The question: which of 10 crystals that contain titanium has an elastic constant C33 of 245.59 GPa, within 10.00 GPa? The elastic constant C33 is calculated with PBEsol in the unnamed plane-wave code, for one candidate at a time.

Each candidate's formation energy is already known from earlier work. Here they are.

```
candidate             formation energy (eV/atom)
TiNb2GeC4 (P3m1)                            0.14
TiPdSi (P-62m)                             -0.89
TiTaVN3 (P-6)                              -1.33
Ti4Al3CoCu8 (P4/mmm)                       -0.13
Ba3TiSn2O9 (P-3m1)                         -2.62
TiH2 (I4/mmm)                              -0.60
TiAl5Rh (P4/mmm)                           -0.55
Ti3NbAl2N2 (P3m1)                          -1.18
TiRu2Ge (P4/mmm)                           -0.58
Ba3ZrTi2O9 (P-3m1)                         -3.27
```

Among crystals that contain titanium, a higher formation energy mostly goes with a lower elastic constant C33. We use this to choose the next candidate. First up is TiNb2GeC4, with a result of 180.17 GPa. Too low. The next candidate should have a lower formation energy. We take Ti4Al3CoCu8 (-0.13 eV/atom), which gives 177.20 GPa. The result for Ti4Al3CoCu8 moved away from the target, against the rule of thumb. So the formation energy is not all that counts. We carry on. A lower formation energy should bring the value up. So we try TiH2, at -0.60 eV/atom. The result is 170.13 GPa. This goes the wrong way. TiH2 breaks the rule of thumb, which shows that the formation energy alone does not decide. The search continues. A lower formation energy should bring the value up. So we try Ti3NbAl2N2, at -1.18 eV/atom. The result is 313.50 GPa. Drawing a straight line through the last two results suggests a formation energy of about -0.91 eV/atom. Next is TiPdSi, which comes nearest with -0.89 eV/atom. It returns 243.04 GPa. That is the crystal we wanted. It took five runs.